Worked problem: a target formation energy among crystals that contain zirconium

Sought is a crystal among 14 crystals that contain zirconium whose formation energy lies within 0.10 eV/atom of −0.53 eV/atom. Calculations use PBEsol in GPAW, one candidate after another.

Earlier calculations give the following values of mean nearest-neighbour distance for the candidates.

```
candidate,mean nearest-neighbour distance (Å)
ZrMoCN (P-3m1),2.217
ZrVCl6 (Fm-3m),2.414
ZrTiPb2O6 (Amm2),2.035
ZrSiO4 (P2),1.718
Zr2TaC2 (P6_3/mmc),2.227
ZrNbC2 (P3m1),2.144
ZrMo7Si8 (Pmmm),2.515
ZrHfSiGe (Pmmm),2.726
ZrMnSi2 (Pmn2_1),2.450
Zr2HfWC4 (Cm),2.238
Zr2Al (P6_3/mmc),2.845
ZrGeSn2O8 (Pm),1.995
ZrHfGe2O6 (Pmm2),2.046
Zr3TiO8 (Pm-3m),2.138
```

Guide for the choice: in earlier results for crystals that contain zirconium, the formation energy is mostly higher where the mean nearest-neighbour distance is larger.

First comes Zr2TaC2. Its formation energy is −0.69 eV/atom. Below the target: a larger mean nearest-neighbour distance is needed, and Zr2HfWC4, at 2.238 Å, gives −0.74 eV/atom. Against the rule of thumb, Zr2HfWC4 moved the value away from the target. The mean nearest-neighbour distance alone does not decide, and the search goes on. Since the value is too low, the search moves to a larger mean nearest-neighbour distance. The choice is ZrVCl6 (2.414 Å), which gives −1.52 eV/atom. Contrary to expectation, the value for ZrVCl6 lies further from the target. Clearly more than mean nearest-neighbour distance matters, so the search goes on. To bring the value up, ZrHfSiGe is taken next, since its mean nearest-neighbour distance is larger (2.726 Å). The result is −0.59 eV/atom. Match found. The search is complete after four runs.